Of 12 crystals of three elements, one with a maximum zone-centre phonon frequency without LO shift of 816.54 cm⁻¹, within 20.00 cm⁻¹, is sought. Each candidate is calculated in turn with SevenNet-l3i5 in SevenNet.

Values of volume per atom from earlier calculations are as follows.

```
candidate         structure  volume per atom (Å³)
KPbF3      cubic perovskite                22.707
LaTaO4                P-4m2                12.775
Ti6BiSb               P-6m2                18.251
CdNi2Si            P6_3/mmc                14.004
Cu5AgSn2               Amm2                15.341
ZnCuF4                 Cmmm                11.885
WMoO6                  P2_1                14.492
Ta3NbIr4             I4/mmm                16.178
CoCuRu2                Pmmm                12.616
Si3SnC4                Amm2                11.822
In7As3P4                R3m                27.767
Ti4AsC                I-4m2                15.841
```

Earlier results for crystals of three elements show that those with a larger volume per atom mostly have a lower maximum zone-centre phonon frequency without LO shift. This guides the choice among the candidates. Starting with CdNi2Si, the maximum zone-centre phonon frequency without LO shift comes out as 365.06 cm⁻¹. Too low, so a crystal with a smaller volume per atom is next: Si3SnC4, with volume per atom 11.822 Å³. It gives 805.93 cm⁻¹. This crystal is the one sought, and the search ends.